Which of 12 crystals of space group P-62m that contain fluorine has a lattice parameter a of 6.743 Å, within 0.020 Å? The lattice parameter a is calculated with PBE+U in VASP, one candidate at a time. The mean atomic mass of each candidate is already known:

```
candidate     mean atomic mass (u)
Sr2Ca2Mn3F14                    33
Ba4Co3F14                       47
Sr2Ca2Co3F14                    33
Ba2Sr2Co3F14                    43
Sr4Co3F14                       38
Sr4Mn3F14                       37
Ba2Sr2Mn3F14                    42
Ba2Sr2Ni3F14                    42
Ca4Co3F14                       29
Ca4Ni3F14                       29
Ba4Ni3F14                       47
Sr4Fe3F14                       37
```

For crystals of space group P-62m that contain fluorine, earlier results link a higher mean atomic mass to a larger lattice parameter a in most cases. The choice follows this rule.

The first candidate is Ba2Sr2Ni3F14, with a lattice parameter a of 6.963 Å. Too high. Next is a crystal with a lower mean atomic mass: Sr4Mn3F14, at 37 u. It gives 6.836 Å. The value lies above the target, so Sr2Ca2Mn3F14 is chosen for its lower mean atomic mass, 33 u. It yields 6.743 Å. This is within the tolerance, and the search stops at this crystal after three runs.